What strain along [1-100] under uniaxial stress puts the transverse strain of Ru11Mo (R32) at −0.205 %? Within 0.020 % is good enough. We try settings one by one with GFN1-xTB in tblite 0.8.0. We can't pick any setting we like. We can run at -1, -0.5, +0.5 and +1 %, and only there.

At −1 %, the result is 0.214 %. That's our starting point. Right now we are too high. Here is the physics: a crystal that is stretched in one direction usually shrinks across it. That points to +0.5 %. The result is −0.109 %.

The straight line through the last two results reaches the target near +0.95 %. So next is +1 %, the closest we have. That gives −0.213 %. That is close enough to −0.205 %. The search is done after three runs.